### Finding the biaxial strain in the (0001) plane at which C (P6_3/mmc) reaches a target band gap

The band gap of C (P6_3/mmc) depends on the biaxial strain in the (0001) plane. Using PBE in FLEUR MaX-R8.1, we search for the setting that brings it to 3.423 eV, within 0.010 eV. Runs are available at -0.8, 0, +0.8 and +1.6 % and at no other settings.

The run at 0 % serves as a starting point and gives 3.353 eV. This is too low. Since a single run does not show in which direction to proceed, a second run is made at +1.6 %. It gives 3.479 eV. The last two runs suggest, by a linear estimate, a setting of about +0.89 %. The closest one available is +0.8 %, and it yields 3.421 eV. This agrees with the target of 3.423 eV within the tolerance, which concludes the search after three runs.